A wanted band gap among crystals of two elements

Task: among 10 crystals of two elements, find one with a band gap of 2.2 eV, within 0.1 eV. The band gap is calculated one candidate at a time with HLE17 in VASP 6.6.1. All crystals were relaxed with r2SCAN first. Already at hand is the mean atomic mass of every candidate:

| candidate | structure | mean atomic mass (u) |
|---|---|---|
| CoMo | CsCl type | 77.44 |
| Fe2O3 | R-3c | 31.94 |
| InAs | zinc blende | 94.87 |
| InP | zinc blende | 72.90 |
| GaP | zinc blende | 50.35 |
| TiO2 | C2/m | 26.62 |
| CdS | wurtzite | 72.23 |
| FeCo | CsCl type | 57.39 |
| HfO2 | P2_1/c | 70.16 |
| AlP | zinc blende | 28.98 |

Among crystals of two elements, those with a higher mean atomic mass mostly have a smaller band gap, according to earlier results. The choice follows that.

HfO2 comes first, with a band gap of 4.3 eV.

Above target, so CoMo is chosen for its higher mean atomic mass of 77.44 u. It yields 0.0 eV.

Joining the last two results by a straight line points to a mean atomic mass of roughly 73.72 u. InP lies nearest with 72.90 u and yields 0.9 eV.

The last two points suggest, on a straight line, a mean atomic mass of about 66.34 u. With 72.23 u, CdS is the closest remaining choice, giving 2.2 eV.

The search ends here, after four runs. This crystal is the one sought.